Finding the right pressure for a target density in BAs (zinc blende)

My question here is simple: what pressure brings the density of BAs (zinc blende) to 5.608 g/cm³, give or take 0.020 g/cm³? To find out, I ran PBEsol calculations in Quantum ESPRESSO. I could only run the calculations at 0, 3, 6 and 12 GPa, so the answer has to come from those settings.

I began with 0 GPa, which gives 5.212 g/cm³. So far the value was too low. It is well established that pressure raises the density, so the next setting to try was 6 GPa, and it gave 5.421 g/cm³.

The linear estimate from the last two runs is about 11.4 GPa. The nearest setting I can use is 12 GPa, which gives 5.608 g/cm³. That result lies within the tolerance, so three runs were all it took.

I have gathered all of these runs in the table that follows, listed in the order I ran them.

| pressure (GPa) | density (g/cm³) |
|---|---|
| 0 | 5.212 |
| 6 | 5.421 |
| 12 | 5.608 |